Target: a mean nearest-neighbour distance of 2.402 Å, within 0.001 Å, for MoS2 (R3m). Setting varied: biaxial strain in the (0001) plane. Method: LDA in CP2K 2026.2. The accessible settings are limited to 0, +0.75, +1.5 and +2.25 %.

Starting at 0 %, the value is 2.386 Å. So far the result is too low. Because stretching a crystal usually moves its atoms apart, the search moves to +1.5 %. The result there is 2.396 Å. Drawing a straight line through the last two points puts the target near +2.40 %. At +2.25 %, the nearest available setting, the value is 2.402 Å. With 2.402 Å at +2.25 %, the target is met after three runs.